Searching crystals of four elements for a wanted band gap

Suppose we need a band gap of 2.3 eV, within 0.1 eV, and have 10 crystals of four elements to choose from. Using PBE0 in VASP, we calculate the band gap of one candidate after another. All structures had first been relaxed with a separate method, PBEsol.

Here are the candidates with their known mean atomic mass:

| candidate | structure | mean atomic mass (u) |
|---|---|---|
| La2ScAlO6 | R-3 | 44.58 |
| ZnPbSeS | R3m | 95.90 |
| Ba2ZrTiO6 | P4/mmm | 50.97 |
| Sr3ZrTi2O9 | P4/mmm | 39.59 |
| ZrTiSn2O6 | P4mm | 47.25 |
| La2YScO6 | P3m1 | 50.77 |
| LiGa2CuS4 | I-4 | 42.27 |
| Al2Ga4As5P | P3m1 | 61.54 |
| RbGeI2Br | Cm | 98.36 |
| Cd2Pb2SeS3 | P3m1 | 101.80 |

Earlier results show a rule for crystals of four elements: if the mean atomic mass is higher, the band gap is mostly smaller. The choice follows this rule.

We start with RbGeI2Br. Its band gap comes out as 2.0 eV. Since the value is too low, the next candidate has a lower mean atomic mass: ZnPbSeS with 95.90 u, giving 1.0 eV. Against the rule of thumb, ZnPbSeS took us away from the target. The mean atomic mass alone does not decide the result, so the search goes on. Since the value is too low, the next candidate has a lower mean atomic mass: Al2Ga4As5P with 61.54 u, giving 2.3 eV. So this is the crystal we wanted, found after three runs.